Our task is to locate the strain along [100] under uniaxial stress that brings the density of TaW (Amm2) to 17.684 g/cm³, within 0.010 g/cm³, by means of PBE calculations in VASP 6.6.1. Calculations are available only at the following settings: -2.4, -1.2, 0, +1.2 and +2.4 %.

Starting at 0 %, we obtain 17.744 g/cm³. We know from physics that stretching a crystal usually lowers its density. With the present value too high, the appropriate next setting is +1.2 %, and the calculation there gives 17.680 g/cm³. The result is within the tolerance, so the target of 17.684 g/cm³ is met and no further runs are needed. If the value is taken to vary linearly between the runs, the target of 17.684 g/cm³ itself corresponds to about +1.12 %.